## The change in volume per atom across point defects in crystals that contain arsenic: a search for a set value

This search looks for a crystal with a change in volume per atom of 0.77 %, within 0.10 %, among 10 point defects in crystals that contain arsenic. Each candidate is calculated separately with PBE as implemented in GPAW. The candidates and their distance to the site's neighbours, known from earlier calculations, are as follows.

```
candidate     crystal structure                      defect  mean distance to neighbours (Å)
AlGa2SbAs2                 P3m1  Fe-doped, cell of 24 atoms                            2.492
Al2Ga3As5                  Imm2  Hg-doped, cell of 30 atoms                            2.637
Al2Ga3In3As8               P3m1  Si-doped, cell of 48 atoms                            2.475
GaInSbAs                   P3m1  Pb-doped, cell of 32 atoms                            2.866
LiGaAsI                     R3m                      25% Cd                            2.846
Al3Ga5As8                  P3m1  Ge-doped, cell of 48 atoms                            2.530
Nb4AsP3                    Pmm2  Te-doped, cell of 32 atoms                            2.704
GaInAs2                    P3m1  Se-doped, cell of 36 atoms                            2.707
Ga2In2SbAs3                Amm2                      25% Pb                            2.816
Al4As3P                   P-43m  Sn-doped, cell of 32 atoms                            2.674
```

The selection relies on a trend seen in earlier results for point defects in crystals that contain arsenic: a larger distance to the site's neighbours mostly accompanies a larger change in volume per atom.

1. Pb-doped GaInSbAs is calculated first. Its change in volume per atom is 1.28 %.
2. Since the value exceeds the target, the search moves to a smaller distance to the site's neighbours and takes Ga2In2SbAs3 with 25% Pb (2.816 Å). Its result is 2.82 %.
3. Against the rule of thumb, Ga2In2SbAs3 with 25% Pb lies further from the target than the previous candidate. The distance to the site's neighbours is therefore not the only factor, and the search goes on. Since the value exceeds the target, the search moves to a smaller distance to the site's neighbours and takes Sn-doped Al4As3P (2.674 Å). Its result is 1.84 %.
4. Joining the two latest results by a straight line gives a distance to the site's neighbours of roughly 2.519 Å for the target. Among those left, Ge-doped Al3Ga5As8, with 2.530 Å, lies nearest. Its result is 0.71 %.

The result agrees with the target of 0.77 % within the tolerance, and this crystal is therefore the one that was sought.